Finding a target minimum direct gap among crystals that contain lead

Using r2SCAN in GPAW, we calculate the minimum direct gap of 10 crystals that contain lead one by one until one reaches 0.664 eV, within 0.100 eV. Before these calculations, the structures had been relaxed with another method, rev-vdW-DF2.

The mean atomic mass of each candidate is already known and is listed in the table below.

```
candidate,structure,mean atomic mass (u)
Pb4TeSe2S,Pm,143.3
ZnPbS2,P3m1,84.2
SnPbF4,P4/nmm,67.0
Pb4TeSe3,P4mm,149.2
PbBr2,P6_3mc,122.3
SnPbO3,P4mm,74.8
PbS,P6_3mc,119.6
PbZrO3,P4mm,69.3
PbTe,rock salt,167.4
ZnPbSe2,P3m1,107.6
```

For crystals that contain lead, previous results suggest a simple guide: where the mean atomic mass is higher, the minimum direct gap is mostly smaller. The candidates are picked with this in mind. The first calculation, for Pb4TeSe3, gives a minimum direct gap of 0.463 eV. The result falls short, and the next choice is Pb4TeSe2S, whose mean atomic mass of 143.3 u is lower. It yields 0.574 eV. That is within the tolerance of the target, and this crystal is the one we wanted.